The aim here is to find which of 14 crystals that contain gallium has a volume per atom of 31.64 Å³ within 0.80 Å³, calculating the volume per atom with PET-MAD-S 1.6+D3(BJ) in UPET for one candidate at a time. The candidates are listed below together with their mean atomic mass, known in advance.

| candidate | structure | mean atomic mass (u) |
|---|---|---|
| Ga2InP3 | Cm | 57.86 |
| Ga4TeSe3 | P3m1 | 80.43 |
| AlGa4Sb5 | R3m | 91.47 |
| GaInS3 | Cm | 56.14 |
| Ga3In2N5 | I-4m2 | 50.88 |
| Ga2Te2ICl | P2/m | 92.83 |
| Ga5As3P2 | Cm | 63.53 |
| YSc3Ga2N6 | Pmm2 | 37.27 |
| GaInSb2 | P3m1 | 107.02 |
| ScGa2InN4 | R3m | 44.41 |
| Al5GaN6 | P31m | 24.06 |
| Sc4AlGa3N8 | Cm | 33.00 |
| AlGa2B3N6 | Amm2 | 23.57 |
| Ga3In2As5 | C2 | 81.34 |

The choice of candidates was guided by a trend seen earlier for crystals that contain gallium: where the mean atomic mass is higher, the volume per atom is mostly larger as well.

Starting with Ga3In2N5, the calculation yields 12.83 Å³. Since the result lies below the target, the next candidate has a higher mean atomic mass. It is GaInSb2, at 107.02 u, and it gives 31.43 Å³. The value is close enough to 31.64 Å³ to identify this crystal as the one sought, after two runs.